The task is to find, among 11 crystals of space group R-3m, a crystal with a mean nearest-neighbour distance of 2.0572 Å, within 0.0300 Å. We calculate the mean nearest-neighbour distance for one candidate after another, with PET-MAD-S 1.6+D3(BJ) in UPET 0.3.1. Each candidate comes with a known mean atomic mass, listed here.

```
candidate  mean atomic mass (u)
LiCoO2                       24
Sc4InN5                      36
RbYF4                        42
BaHgO2                       92
K4BeAs2                      45
KCoO2                        33
NaCoO2                       28
MgGeN2                       31
YAl4N5                       27
As2S3                        49
NaLuS2                       66
```

Among crystals of space group R-3m, a higher mean atomic mass has mostly gone together with a larger mean nearest-neighbour distance in earlier results. This helps us decide which candidate to try next. For BaHgO2, the first crystal we calculate, the mean nearest-neighbour distance is 2.1429 Å. That lies above the target, so we look for a lower mean atomic mass. The choice is NaLuS2, whose mean atomic mass is 66 u, and the result is 2.7215 Å. Against our rule of thumb, NaLuS2 takes us away from the target. Other factors besides the mean atomic mass must matter, and we proceed with the search. Since the value is too high, the next candidate should have a lower mean atomic mass. We take LiCoO2, with 24 u, which gives 1.9520 Å. A linear estimate gives a mean atomic mass of about 30 u. Among the remaining candidates, MgGeN2 comes closest at 31 u. It gives 2.0619 Å. Since this falls within the tolerance, this crystal is the answer, found after four runs.